We seek, among 12 crystals that contain gallium, one with a minimum direct gap of 2.5 eV (tolerance 0.1 eV). Candidates are calculated one by one with TASK in VASP. The geometries used here come from relaxations with r2SCAN.

Known values of mean atomic mass for the candidates:

```
candidate       structure  mean atomic mass (u)
Al5Ga3Sb4As4           Cm                  70.7
Ti2GaPt2Sb          I-42d                 112.9
Ga4AsP3               R3m                  55.8
LiGaTe2              P3m1                  83.0
NbGaO4               P2/c                  37.8
V2GaBiO8              P-1                  42.4
Ga7As3P4              R3m                  59.8
GaIn5N6              P3m1                  60.7
GaInP2              P-4m2                  61.6
Ga2O3                C2/m                  37.5
AlGa2InP4            P3m1                  50.6
GaN           zinc blende                  41.9
```

Earlier results suggest that, for crystals that contain gallium, a higher mean atomic mass usually comes with a smaller minimum direct gap, so we choose accordingly. Candidate 1 is GaIn5N6, with a minimum direct gap of 0.7 eV. Below target, so the next candidate has a lower mean atomic mass. This is Ga2O3, at 37.5 u, giving 4.2 eV. From the last two results, a straight line places the target at about 48.8 u in mean atomic mass. We take AlGa2InP4 (50.6 u) and obtain 1.9 eV. A linear estimate from the last two results gives a mean atomic mass of roughly 47.2 u. The closest remaining candidate is V2GaBiO8, at 42.4 u, which gives 2.5 eV. That matches the target within the tolerance, and the search is complete after four runs.